Search among crystals that contain oxygen for a given band gap

Which of 10 crystals that contain oxygen has a band gap of 1.41 eV, within 0.20 eV? We calculate the band gap for one candidate at a time with r2SCAN in GPAW.

For all candidates, the mean atomic mass is known in advance:

```
candidate	structure	mean atomic mass (u)
ZnIn2SiO6	P-6m2	41.91
ZnCdBi4O12	Pm	66.98
KScSiO4	P6_3	25.16
SrHfFe2O6	R32	47.38
WGeO4	Pnna	53.41
VSnO4	Cmmm	38.94
SiO2	I4/mmm	20.03
BaTiO3	P4mm	46.64
Hf3NbO8	Amm2	63.03
HfTiO	P2/c	80.79
```

Earlier results for crystals that contain oxygen show that those with a higher mean atomic mass mostly have a smaller band gap. This guides the choice. First candidate: HfTiO. Result: 0.00 eV. Too low. We pick a candidate with a lower mean atomic mass, ZnCdBi4O12 (66.98 u). The result is 0.31 eV. This falls short. The next candidate, WGeO4, has a lower mean atomic mass of 53.41 u. Its result is 1.44 eV. This crystal is the match. The search took three runs.